# Search over biaxial strain in the (0001) plane for the volume per atom of Hf2Se3S (P3m1)

Question: at which biaxial strain in the (0001) plane does the volume per atom of Hf2Se3S (P3m1) reach 22.55 Å³, within 0.08 Å³? The answer is obtained from MACE-MPA-0+D3(BJ) calculations in MACE 0.3.16. Calculations are available only at -2, -1, 0, +1 and +2 %.

An initial calculation at 0 % gives 23.32 Å³. The result is too high. The next setting, -1 %, was taken on the side indicated by the fact that stretching a crystal usually gives it more volume. It gave 22.94 Å³. By a linear estimate from the two latest runs, the target lies at about -2.0 %. The run is made at -2 %, the nearest possible setting, and gives 22.57 Å³. This meets the target within the tolerance. No further runs were made.